### Setting the volume per atom of Ba2ZrVS6 (P-3m1) by varying the biaxial strain in the (11-20) plane

Sought: the biaxial strain in the (11-20) plane that brings the volume per atom of Ba2ZrVS6 (P-3m1) to 25.42 Å³, within 0.04 Å³. Each run uses CHGNet 0.3.0 in the chgnet package. Only the settings -1.5, -0.75, 0, +0.75 and +1.5 % are available for calculation, and no values in between can be run.

First, −1.5 %: the run gives 24.59 Å³. It is known that stretching a crystal usually gives it more volume. Because the current value is too low, the next run used −0.75 % and obtained 24.79 Å³. The last two runs, joined by a straight line, point to about +1.61 %. At +1.5 %, the nearest available setting, the result is 25.43 Å³. That result is within the tolerance, and the search stops after three runs.

Taken together, the runs form the sequence shown in the table below, from first to last.

```
strain (%),volume per atom (Å³)
-1.5,24.59
-0.75,24.79
1.5,25.43
```